### Search for a specified maximum zone-centre phonon frequency without LO shift among crystals that contain zinc

Among 16 crystals that contain zinc, a crystal with a maximum zone-centre phonon frequency without LO shift of 798.39 cm⁻¹ within 20.00 cm⁻¹ is sought. The maximum zone-centre phonon frequency without LO shift is obtained for one candidate after another from r2SCAN calculations in the unnamed plane-wave code.

For each candidate, the bulk modulus is already known from previous calculations and is listed below.

| candidate | structure | bulk modulus (GPa) |
|---|---|---|
| Mg2ZnAg | Heusler | 64.1 |
| ZnSnPF | P4/mmm | 53.3 |
| Zn2HgTe3 | P6_3mc | 45.4 |
| MgZnSe2 | P3m1 | 56.1 |
| ZnHg2Te3 | Imm2 | 42.8 |
| ZnO | wurtzite | 150.1 |
| Y3ZnN | Pm-3m | 86.9 |
| ZnHgTeSe | P3m1 | 47.4 |
| NaScZn4As4 | P2/m | 67.0 |
| Mg5ZnSe6 | P4/mmm | 68.0 |
| MgZnGe2O6 | R3 | 189.3 |
| MgZnO2 | P-4m2 | 136.9 |
| MgZnSi2O6 | R3 | 211.0 |
| Zn2CdO3 | P6_3mc | 128.8 |
| ZnCdO2 | P4/mmm | 165.1 |
| MgZnHgTe3 | P3m1 | 41.6 |

Previous results for crystals that contain zinc suggest that a higher bulk modulus is mostly accompanied by a higher maximum zone-centre phonon frequency without LO shift. The next candidate is chosen on this basis.

The initial candidate is Zn2CdO3, which gives 581.73 cm⁻¹. With the result too low, a candidate with a higher bulk modulus is selected, namely MgZnGe2O6 at 189.3 GPa. It yields 710.08 cm⁻¹. The result lies below the target, so MgZnSi2O6 is taken next because of its higher bulk modulus of 211.0 GPa. It gives 794.57 cm⁻¹. This crystal matches the target of 798.39 cm⁻¹ within the tolerance. The search ends after three runs.